Out of 12 crystals that contain indium, I wanted one whose maximum zone-centre phonon frequency without LO shift came to 170 cm⁻¹ within 20 cm⁻¹. I ran MACE-MPA-0 calculations in MACE 0.3.16, one candidate after another. I started from the bulk modulus values that earlier calculations had produced for the candidates:

| candidate | structure | bulk modulus (GPa) |
|---|---|---|
| Na2Li4InSb | R-3m | 25.96 |
| ScIn5N6 | Pmm2 | 111.39 |
| In3Cu3Sb2 | Pmm2 | 48.58 |
| Ga2InAsN2 | P3m1 | 88.05 |
| Y2InPb5 | I4/mmm | 48.70 |
| InAg5 | P-62m | 70.13 |
| YScIn2N4 | P2/m | 141.95 |
| ScGaIn2O6 | P-6m2 | 151.70 |
| InAuSe2 | P3m1 | 28.84 |
| Mg2Al2GaInO8 | Pm | 162.89 |
| In3Ag3Sb2 | Pmm2 | 39.40 |
| AlIn5As2P4 | P3m1 | 63.45 |

For crystals that contain indium, a higher bulk modulus had mostly gone with a higher maximum zone-centre phonon frequency without LO shift in earlier results. I chose candidates with that in mind. The search began with In3Ag3Sb2, for which I got 147 cm⁻¹. Since the value was too low, I went for In3Cu3Sb2, with a higher bulk modulus of 48.58 GPa. It came out at 183 cm⁻¹. With this crystal inside the tolerance, the search was complete after two runs.